# Searching crystals that contain aluminium for a chosen density

Which of 13 crystals that contain aluminium has a density of 5.858 g/cm³, within 0.100 g/cm³? We calculate the density for one candidate at a time, with r2SCAN in VASP 6.6.1. We start from the mean atomic mass, which is known for all candidates:

```
candidate,structure,mean atomic mass (u)
AlB2N3,Cm,15
Al3InAsP3,Pmm2,45
Zr3Al,P6_3/mmc,75
AlInCdTe2S2,C2,82
Hf6Al2CN,C2/m,115
Al12SbAs2P9,Cm,36
ScAl2CNO,R-3m,23
La3Al,Cu3Au type,111
Al2In4Sb5As,P3m1,100
Al3GaAs3P,R3m,51
Al3Ge2,P4/mbm,45
AlBAs2,Pmn2_1,47
AlGaInAs3,Pm,73
```

Earlier results for crystals that contain aluminium show a pattern. Those with a higher mean atomic mass mostly have a higher density. We use this to choose the next candidate. The first candidate is AlBAs2. Its density comes out as 4.333 g/cm³. The value is below the target. Next comes AlGaInAs3, whose mean atomic mass is higher at 73 u. The result is 4.915 g/cm³. A linear estimate through the two most recent results gives a mean atomic mass of about 115 u. Of the candidates still available, Hf6Al2CN lies nearest at 115 u, and its result is 11.331 g/cm³. The straight line through the last two results reaches the target at a mean atomic mass of about 79 u, and AlInCdTe2S2 (82 u) is closest among those left. It gives 4.586 g/cm³. Linear estimate puts the mean atomic mass at about 88 u, so Al2In4Sb5As (100 u) is next. It gives 5.162 g/cm³. Too low. We need a higher mean atomic mass, so we take La3Al (111 u). It gives 5.936 g/cm³. With this crystal the search is complete.